Using GLLB-SC in GPAW, we calculate the band gap of 17 crystals of two elements one by one until one reaches 1.96 eV, within 0.30 eV. All structures were first relaxed with PBEsol. Only then were the listed properties calculated, with a different method. Each candidate's mean atomic mass is known from the start and appears in the following table.

| candidate | structure | mean atomic mass (u) |
|---|---|---|
| Ga2O3 | Cmc2_1 | 37 |
| Cu2Se | R-3m | 69 |
| TiO2 | Fd-3m | 27 |
| Si3As4 | P31c | 55 |
| GaP | R-3m | 50 |
| BSb | zinc blende | 66 |
| ZnCl2 | I-42d | 45 |
| YF3 | P-3m1 | 36 |
| MgS | rock salt | 28 |
| In2S3 | Cc | 65 |
| HfO2 | fluorite | 70 |
| Cs3Bi | Fm-3m | 152 |
| SiSn | P6_3mc | 73 |
| TlBr | rock salt | 142 |
| NaBr | rock salt | 51 |
| GeO2 | I4_1/amd | 35 |
| Li2O | antifluorite | 10 |

To choose among the candidates, we use what earlier results for crystals of two elements show: a higher mean atomic mass mostly comes with a smaller band gap.

We begin with NaBr. Its band gap comes out as 7.90 eV.

Because this is too high, we try TlBr, which has a higher mean atomic mass (142 u), and obtain 3.59 eV.

Since the result lies above the target, we turn to a crystal with a higher mean atomic mass. This is Cs3Bi, at 152 u, and it gives 2.00 eV.

That is within the tolerance of the target, and this crystal is the one we wanted.